This search looks for the pressure that brings the minimum direct gap of Li8PtO6 (R-3) to 4.22 eV within 0.01 eV. All runs use HSE06@PBE in GPAW 26.7.0. Relaxation of the structures had been done with PBEsol before this step. Runs are possible only at the following settings: 0, 2.5, 5 and 10 GPa.

The first run, at 0 GPa, gives 3.97 eV. Too low at the extreme setting means the remaining settings are all on one side. The next run uses 2.5 GPa and returns 4.04 eV. Following a linear estimate from the last two results, the target lies near 8.9 GPa, so the next run is at 10 GPa. It gives 4.22 eV. With this result inside the tolerance, no further runs are needed.